At which pressure does the volume per atom of Ba2ZrHfTe6 (P-3m1) reach 32.4 Å³, within 0.1 Å³? Calculations with PBE in VASP answer this. For this question the available settings are 0, 1, 2 and 3 GPa. No other values can be computed.

A first run is made at 0 GPa. It gives 35.0 Å³. Here the value is too high, and pressure lowers the volume per atom. This points to 2 GPa as the next setting, which yields 33.1 Å³.

The last two results, joined by a straight line, reach the target at about 2.7 GPa. A run at 3 GPa, the nearest setting, gives 32.4 Å³. This is within the tolerance of the target, so the search ends after three runs.